Among 11 films with (100) faces, we look for a band gap of 4.3 eV, within 0.1 eV. Calculations with r2SCAN in the unnamed code handle one candidate at a time. For each candidate, the mean nearest-neighbour distance comes from earlier calculations. They are listed below.

\begin{tabular}{lrrr}
\hline
candidate & crystal structure & film & mean nearest-neighbour distance (Å) \\
\hline
Ti2Ta5W7(100) & – & 11 Å, Ti at the surface & 2.702 \\
HfTiMo2Si4(100) & C2/m & 6.3 Å & 2.443 \\
Lu4S5O(100) & C2 & 19.6 Å & 2.417 \\
CdHgS2(100) & Pna2\_1 & 14.3 Å & 2.499 \\
CuBiTeO(100) & P4/nmm & 8.0 Å & 2.323 \\
Al2Ru(100) & Fddd & 8.2 Å & 2.486 \\
HfO2(100) & P4\_2/nmc & 7.2 Å & 2.010 \\
RuSn2(100) & I4/mcm & 12.7 Å & 2.691 \\
Al2CuAsSe2(100) & I-4m2 & 7.9 Å & 2.381 \\
Al4GaSb5(100) & Imm2 & 8.7 Å & 2.651 \\
ZrTiSi3Ge(100) & C2 & 6.6 Å & 2.535 \\
\hline
\end{tabular}

Among films with (100) faces, a larger mean nearest-neighbour distance usually goes with a smaller band gap. The search uses this as a guide. The search opens with Al2CuAsSe2(100). Its band gap is 0.2 eV. That is too low, so the next candidate should have a smaller mean nearest-neighbour distance. The choice is HfO2(100), whose mean nearest-neighbour distance is 2.010 Å. It gives 4.3 eV. That makes this crystal the answer. It took two runs to find it.